# Step by step: reaching a chosen entropy at 298 K in LuNiSb (half-Heusler) by changing the share of Lu replaced by Y

Our question is simple to state: what share of Lu replaced by Y brings the entropy at 298 K of LuNiSb (half-Heusler) to 36.27 J/(K·mol of atoms), to within 0.20 J/(K·mol of atoms)? Calculations with PET-OMAD-S in UPET will tell us. Runs are available at 0, 25, 50, 75 and 100 % and at no other settings.

Our starting point is 50 %, which gives 35.83 J/(K·mol of atoms).
We are below the target, so we need a second point to see the trend. At 100 % we get 34.37 J/(K·mol of atoms).
A linear estimate from the last two runs points to about 35 %. The nearest setting available is 25 %, and there the result is 36.58 J/(K·mol of atoms).
This search does not succeed. The neighbouring settings 25 % and 50 % give results on either side of the target of 36.27 J/(K·mol of atoms), but both are outside the tolerance. The closer result belongs to 25 %, at 36.58 J/(K·mol of atoms). Joining the two results with a straight line, we would expect the target at about 35 %.